**Search over biaxial strain in the (0001) plane for a chosen mean nearest-neighbour distance of Co2NiMo2Si4 (P3m1)**

I search for the biaxial strain in the (0001) plane that gives Co2NiMo2Si4 (P3m1) a mean nearest-neighbour distance of 2.29 Å (tolerance 0.01 Å), calculating with PET-MAD-S 1.6 in UPET. I can only run the calculations at -3, -1.5, 0, +1.5 and +3 %.

At 0 % the first run gives 2.33 Å. The value so far is too high. Since stretching a crystal usually moves its atoms apart, I moved to -3 %, which gives 2.29 Å. That is within the tolerance, so I stop here after two runs.